Search over strain along [001] under uniaxial stress for a specified density of W (bcc)

This entry records a search for the strain along [001] under uniaxial stress at which W (bcc) has a density of 19.24 g/cm³, to within 0.02 g/cm³. All runs use r2SCAN in the unnamed plane-wave code. Calculations could be carried out only at the following settings: -3, -2, -1 and 0 %.

The first run, at 0 %, gave 19.19 g/cm³. The present result is too low, and because stretching a crystal usually lowers its density, the appropriate side of the range is clear. The next run, at -1 %, returned 19.27 g/cm³. The target of 19.24 g/cm³ is bracketed by the results for -1 % and 0 %, which are neighbours among the available settings. Both miss the tolerance, so no setting is accepted. The result for -1 % is the closest, at 19.27 g/cm³. By linear interpolation the target would be reached at about -0.6 %.